Among 16 crystals of space group P2/m that contain sulfur, one is wanted with a lattice parameter b of 3.699 Å, give or take 0.020 Å. The lattice parameter b comes from PBE+D3(BJ) calculations in GPAW, run for one candidate at a time. To guide the choice, the mean atomic mass is known for all candidates:

| candidate | mean atomic mass (u) |
|---|---|
| PtSnSe2S2 | 89 |
| HfSnSe2S2 | 87 |
| Hf3VS8 | 70 |
| ZrTi3S8 | 41 |
| TiPtSn2S8 | 61 |
| Sn2SeS3 | 69 |
| HfVS4 | 60 |
| GeSnSe2S2 | 69 |
| ZrPtS4 | 69 |
| ZrSnS4 | 56 |
| TaNbS4 | 67 |
| ScNbS4 | 44 |
| NbSnS4 | 57 |
| Mo2SeS3 | 61 |
| Zr3TaS8 | 59 |
| ZrHf3S8 | 74 |

For crystals of space group P2/m that contain sulfur, earlier results point to a simple pattern: the mean atomic mass and the lattice parameter b tend to rise together. A higher mean atomic mass mostly means a larger lattice parameter b, and the choice follows from that.

1. Starting with HfVS4, the calculation gives 3.416 Å.
2. The value falls short, so the search turns to HfSnSe2S2, whose mean atomic mass is higher at 87 u. Its result is 3.693 Å.

That matches 3.699 Å within the tolerance, so this crystal is the one sought, found after two runs.